Finding the strain along [100] under uniaxial stress at which Al4CuAu (Cccm) reaches a target mean nearest-neighbour distance

The aim of this numerical experiment is to find the strain along [100] under uniaxial stress at which the mean nearest-neighbour distance of Al4CuAu (Cccm) reaches 2.5999 Å, within 0.0010 Å, using MACE-MPA-0 calculations in MACE. Runs are available at -2.4, -1.2, 0, +1.2 and +2.4 % and at no other setting.

Starting at 0 %, we obtain 2.6167 Å.

As the current result is too high and stretching a crystal usually moves its atoms apart, the search continues on the side this indicates, with -2.4 %. That run gives 2.6002 Å.

At -2.4 % the result of 2.6002 Å satisfies the target of 2.5999 Å, and no further runs are needed. In total, two runs were made.